# Which biaxial strain in the (001) plane gives the wanted volume per atom for In7Cu2Ag2Au (P2)

I looked for the biaxial strain in the (001) plane at which In7Cu2Ag2Au (P2) has a volume per atom of 21.19 Å³, within 0.02 Å³. The runs used MACE-MPA-0 in MACE 0.3.16. Keep in mind that the settings are limited to -3, -2, -1 and 0 %.

The first run, at -2 %, gave 20.85 Å³.

We are too low at this point. It is known that stretching a crystal usually gives it more volume. That points to 0 %, which gives 21.18 Å³. This lies within the tolerance of the target. The search took two runs.